I tried to determine the shear strain between [001] and [100] at which MgSiAs2 (I-42d) reaches a minimum direct gap of 1.62 eV, allowing a deviation of 0.01 eV. All runs were done with EV93 in VASP. Before these calculations, I had relaxed the crystal structures with r2SCAN. Runs were possible only at 0, +1.8, +3.6 and +5.4 %, so I had to choose from these values.

I started at +1.8 % and got 1.60 eV. With the value too low and only one point so far, I needed a second run to see the trend. At 0 % I got 1.62 eV. The result is within the tolerance, which ended the search after two runs.